Calculations with MACE at the MACE-MPA-0 level are used to find the share of Te replaced by S at which SrTe (rock salt) has a volume per atom of 37.76 Å³ ± 0.50 Å³. Calculations are available only at 0, 25, 50, 75 and 100 %.

The first run, at 75 %, gives 30.57 Å³.

Too low. To find the direction, the next run is made at 50 %, giving 33.18 Å³.

From the last two points, a straight line predicts the target at about 6 %. Running at 0 %, the nearest available value, gives 37.87 Å³.

The result matches 37.76 Å³ within the tolerance. The search ends after three runs.